### Locating a given band gap among films that contain copper

The aim is to identify, among 8 films that contain copper, a crystal whose band gap is 1.4 eV to within 0.1 eV. Candidates are calculated one after another with r2SCAN using the unnamed code. Values of mean nearest-neighbour distance from earlier calculations are available for all candidates and are shown here.

```
candidate,crystal structure,film,mean nearest-neighbour distance (Å)
SrCaCu2P2(11-20),P-3m1,4.0 Å,2.42
ScCu2N2Cl(11-20),P-6m2,9.5 Å,2.03
In4CuAg(100),I422,10.2 Å,2.74
Zr2Cu(001),–,"11 Å, Zr at the surface",2.82
Al2Cu2Pt(001),C2/m,17.8 Å,2.50
Ba2CuP2O8(001),C2/m,19.8 Å,1.74
Al2CuAgTe4(100),I-42m,15.2 Å,2.58
Cu2SiS3(110),Cmc2_1,10.9 Å,2.15
```

Earlier results for films that contain copper show that those with a larger mean nearest-neighbour distance mostly have a smaller band gap. This guides the choice of the next candidate.

The first calculation, for Al2CuAgTe4(100), yields 0.9 eV.

Since the result is below target, SrCaCu2P2(11-20) is chosen for its smaller mean nearest-neighbour distance of 2.42 Å. It gives 1.1 eV.

On a straight line through the last two points, the target corresponds to a mean nearest-neighbour distance of approximately 2.18 Å. The nearest remaining crystal, Cu2SiS3(110) (2.15 Å), gives 1.4 eV.

The result is close enough to 1.4 eV, so this is the crystal that was looked for. The search took three runs.